## Screening crystals that contain indium by band gap

The question is which of 12 crystals that contain indium has a band gap of 1.89 eV, within 0.07 eV. The band gap is calculated for one candidate at a time with HSEsol in the unnamed plane-wave code. Before these calculations, all structures were relaxed with r2SCAN.

The mean atomic mass of each candidate is already known and is listed below.

```
candidate	structure	mean atomic mass (u)
InAgSe2	I-42d	95.16
In3AsP2	Imm2	80.22
In2AsP	P3m1	83.88
AlIn2N3	C2/m	49.77
GaInAu2O4	C2/m	80.31
GaInAg2O4	C2/m	58.03
GaInCu2O4	C2/m	46.95
InCuAu2	P4/mmm	143.08
Al2In2As3P	Pmm2	67.42
GaIn2N3	I-4m2	56.90
In2Sn	antifluorite	116.12
YSc7In4N12	I4mm	42.96
```

Among crystals that contain indium, the mean atomic mass and the band gap have mostly moved in opposite directions in earlier results: where the mean atomic mass is higher, the band gap is usually smaller. The search uses this as a guide.

1. I start with GaInAg2O4, which gives 1.68 eV.
2. Below target. The next choice is GaInCu2O4, with a lower mean atomic mass of 46.95 u, giving 1.85 eV.

So this is the crystal that fits the target of 1.89 eV. The search ends after two runs.